Among 9 crystals that contain cadmium, we look for a formation energy of -0.4832 eV/atom, within 0.0800 eV/atom, by computing one candidate at a time with PBEsol in Quantum ESPRESSO. The table below lists the mean atomic mass, which we know in advance for all candidates.

<table>
<tr><th>candidate</th><th>structure</th><th>mean atomic mass (u)</th></tr>
<tr><td>MgSc2Al2CdO8</td><td>Pm</td><td>29</td></tr>
<tr><td>Cd3Hg2Se3S2</td><td>R3m</td><td>104</td></tr>
<tr><td>CdGeP2</td><td>Amm2</td><td>62</td></tr>
<tr><td>MgZnCdO3</td><td>P1</td><td>42</td></tr>
<tr><td>La2CdNiO6</td><td>R-3</td><td>54</td></tr>
<tr><td>CdPbTe2</td><td>Pmn2_1</td><td>144</td></tr>
<tr><td>Mg2ZnCdO4</td><td>P4mm</td><td>36</td></tr>
<tr><td>CdCoAs</td><td>P4/nmm</td><td>82</td></tr>
<tr><td>Cd5HgTeSe5</td><td>P3m1</td><td>107</td></tr>
</table>

The choice follows a trend from earlier results: among crystals that contain cadmium, a higher mean atomic mass mostly comes with a higher formation energy. Our first calculation, for MgSc2Al2CdO8, gives -2.9026 eV/atom. A higher mean atomic mass should raise the result, so we calculate Cd5HgTeSe5, with 107 u, and find -0.4512 eV/atom. With this result inside the tolerance, the search identifies this crystal and concludes after two runs.